**Pressure as a control on the lattice parameter b of HfO2 (Pnma)**

This section traces a search for the pressure at which the lattice parameter b of HfO2 (Pnma) equals 3.281 Å, within 0.001 Å, based on PET-OMAD-S calculations performed in UPET. No settings other than 0, 1.5, 3 and 4.5 GPa were considered in the runs.

At 0 GPa, the initial run returns 3.290 Å.

The current value is too high, and the physics offers a clear guide here: pressure usually shortens the lattice parameters. Following this, the search turns to 1.5 GPa, where the value is 3.281 Å.

That result is close enough to the target, so no further runs are needed. In total the search took two runs.